The aim is to find the biaxial strain in the (001) plane at which the in-plane stress of NaCl (rock salt) reaches 0.6 GPa, within 0.1 GPa. Calculations with PBE in Quantum ESPRESSO are used to answer this. The choice is limited to -2.4, -1.2, +1.2 and +2.4 %, because runs were possible only at these settings.

Starting at -1.2 % gives a value of -0.7 GPa. Up to this point the value was too low. It is known that more stretching needs more tensile stress, so the search moved to +2.4 % and obtained 1.1 GPa. From a straight line through the last two runs, the target should be reached near +1.4 %. The run at +1.2 %, the nearest available setting, gives 0.6 GPa. This meets the target within the tolerance, which ended the search.